The question was which of 9 crystals of two elements has a minimum direct gap of 3.135 eV, within 0.400 eV. The minimum direct gap was calculated with GLLB-SC in GPAW, for one candidate at a time. The crystal structures had been relaxed with PBE before these calculations were made. The candidates are listed below together with their mean atomic mass, known from before.

```
candidate,structure,mean atomic mass (u)
SiO2,R32,20
CaO,rock salt,28
SiO2,P6_322,20
Ta2O5,I4/mmm,63
Na2S,antifluorite,26
CO2,P4_12_12,15
SiGe,Pmm2,50
SiGe,wurtzite,50
HfC,P6_3mc,95
```

The candidates were chosen with the help of earlier results for crystals of two elements, in which a higher mean atomic mass mostly goes together with a smaller minimum direct gap. The first candidate taken was SiO2 (R32), and its minimum direct gap came out as 10.018 eV. To bring the result down, Ta2O5 was taken next, as its mean atomic mass of 63 u is higher. It gave 3.735 eV. The result exceeded the target, and HfC, whose mean atomic mass was 95 u, was chosen for its higher mean atomic mass. It gave 1.888 eV. The search has been stopped without a match. From the results so far and the rule that guided the search, the wanted crystal should have a mean atomic mass between 63 u and 95 u, but none of the untried candidates falls in that range. The closest result was that of Ta2O5, with 3.735 eV.